The question is which of 9 crystals of space group P6_3/mmc that contain oxygen has a band gap of 2.69 eV, within 0.08 eV. I calculate the band gap with SCAN in VASP, one candidate at a time. I did not relax the structures in this step. They had been relaxed with PBE beforehand.

The mean atomic mass of each candidate is known in advance, as listed here.

```
candidate  mean atomic mass (u)
GeO2                       34.9
SrTiO3                     36.7
YScO3                      36.4
NaNbO2                     37.0
GaInO3                     46.5
GaCuO2                     41.3
ScInO3                     41.6
SiO2                       20.0
AlInO3                     38.0
```

Earlier results for crystals of space group P6_3/mmc that contain oxygen show that those with a higher mean atomic mass mostly have a smaller band gap. This relation guides the choice among the candidates.

The first calculation, for GaInO3, gives a band gap of 1.78 eV. The value lies below the target, which points to a lower mean atomic mass. The next candidate is ScInO3, with 41.6 u, and it yields 2.64 eV. That matches the target of 2.69 eV, and the search ends after two runs.